# Finding the pressure that gives Li2Te (antifluorite) a chosen minimum direct gap

We want to find the pressure at which Li2Te (antifluorite) has a minimum direct gap of 4.06 eV, with a tolerance of 0.01 eV. To do this, we run r2SCAN+D3(BJ) calculations in GPAW at several settings. The available settings are 0, 0.5, 1 and 1.5 GPa. Any answer therefore has to be one of these values.

We begin at 0 GPa and obtain 3.92 eV. With the starting setting at one extreme and its result too low, the remaining options all lay in one direction. Following that direction, 0.5 GPa was run next and gave 4.00 eV. A straight line through the last two runs reaches the target at about 0.87 GPa. The nearest available setting is 1 GPa, which gives 4.06 eV. That is close enough to the target of 4.06 eV, and no further runs were needed. In total the search took three runs.